This search determines the pressure that brings the mean nearest-neighbour distance of BaCaHf2O6 (I-42m) to 2.1996 Å (tolerance 0.0010 Å). Each run is a PW91 calculation in SIESTA. Runs are available only at 0, 1.5, 3 and 4.5 GPa.

The search starts at 0 GPa, where the value is 2.2036 Å.

The last result is too high. Given that pressure usually brings the atoms closer together, the search continues with 3 GPa. The result there is 2.1910 Å.

The last two results, joined by a straight line, point to about 1.0 GPa. We run the nearest available setting, 1.5 GPa, and obtain 2.1972 Å.

The search ends without a match. Results for 0 GPa and 1.5 GPa, adjacent settings, lie on either side of 2.1996 Å, both outside the tolerance. The nearest is 1.5 GPa at 2.1972 Å. Interpolating linearly gives about 0.9 GPa.

The complete set of runs, in the order they were made, appears in the table below.

```
pressure (GPa)  mean nearest-neighbour distance (Å)
0                                            2.2036
3                                            2.1910
1.5                                          2.1972
```